GaSb (zinc blende): the pressure that gives the wanted change in volume per atom

Calculations with MS2 in GPAW are used to find the pressure at which GaSb (zinc blende) has a change in volume per atom of −1.853 %, to within 0.200 %. No settings other than 1, 2, 3 and 4 GPa were considered in the runs.

Starting at 2 GPa, a value of −3.290 % is obtained.
This is too low, and the direction of the required change is not known from one run, so a second run is made at 1 GPa. It gives −1.729 %.
The target of −1.853 % is met within the tolerance, and the search is stopped.
Interpolation between the runs places exactly −1.853 % at about 1.08 GPa.